We want to find which of 10 crystals of three elements has a maximum zone-centre phonon frequency without LO shift of 91 cm⁻¹, within 20 cm⁻¹. We calculate the maximum zone-centre phonon frequency without LO shift for one candidate at a time with PBEsol in ABINIT 10.8.3. Each candidate's mean nearest-neighbour distance is known from earlier calculations. The values are as follows.

```
candidate,structure,mean nearest-neighbour distance (Å)
TiCoBi,half-Heusler,2.5790
PbSb2O6,P-31m,2.0728
SnPbO3,cubic perovskite,2.2090
CaSnO3,cubic perovskite,2.1802
SrSnO3,cubic perovskite,2.2013
GaInP2,P3m1,2.4203
RbPbI3,cubic perovskite,3.3753
BaSnO3,cubic perovskite,2.2374
CsRbO,half-Heusler,2.9771
CaLiH3,cubic perovskite,1.9365
```

Earlier results for crystals of three elements show that those with a larger mean nearest-neighbour distance mostly have a lower maximum zone-centre phonon frequency without LO shift. I use this to guide the choice. The search opens with CsRbO, which gives 150 cm⁻¹. To bring the result down, we look for a crystal with a larger mean nearest-neighbour distance. RbPbI3, at 3.3753 Å, gives 89 cm⁻¹. The search stops here, after two runs, because this crystal meets the target closely enough.